Which of 11 crystals of space group P-6m2 had a density of 5.724 g/cm³, within 0.400 g/cm³? To find out, we calculated the density of one candidate at a time, using PBE in VASP 6.6.1. For every candidate, the mean atomic mass was known in advance. It is given in the table below.

| candidate | mean atomic mass (u) |
|---|---|
| Mg3Si | 25.25 |
| Lu3F2 | 112.58 |
| Ca3S | 38.07 |
| EuAlIr | 123.72 |
| MgCdSe | 71.90 |
| Al2GaP3 | 36.10 |
| Mg2Si3N3 | 21.86 |
| Na2Hf2Cd | 103.07 |
| Li2B3 | 9.26 |
| Hf3Ta2F | 152.73 |
| Ir2Ru3 | 137.53 |

Our choice was guided by earlier results for crystals of space group P-6m2. In those, a higher mean atomic mass had mostly come with a higher density.

We started with Al2GaP3. Its density was 3.379 g/cm³. Too low. We moved to a crystal with a higher mean atomic mass and chose MgCdSe, at 71.90 u. Its result was 5.046 g/cm³. A straight line through the last two results gave about 86.46 u for the mean atomic mass we needed. The closest candidate still available was Na2Hf2Cd, at 103.07 u, and it gave 6.437 g/cm³. After three runs, the search ended without finding the crystal. The results, together with the rule we followed, put its mean atomic mass between 71.90 u and 103.07 u. None of the remaining candidates lay in that window. The nearest value we obtained was 5.046 g/cm³, for MgCdSe.